The question considered here is which strain along [11-20] under uniaxial stress brings the transverse strain of Ru (hcp) to -0.363 %, to within 0.030 %. It is answered by calculations in GPAW 26.7.0 with LDA. Runs were possible at -1.5, -0.75, +0.75 and +1.5 % only, and the discussion below is confined to these settings.

Beginning at -1.5 %, the first run returns 0.349 %.
At +0.75 %, the calculation gives -0.171 %. This setting was selected because the preceding value was too high and because a crystal that is stretched in one direction usually shrinks across it.
Linear estimation from the two latest runs suggests a setting of about +1.58 %. The nearest available choice, +1.5 %, is calculated next and yields -0.342 %.
The deviation from the target is within the tolerance. The search is accordingly complete after three runs.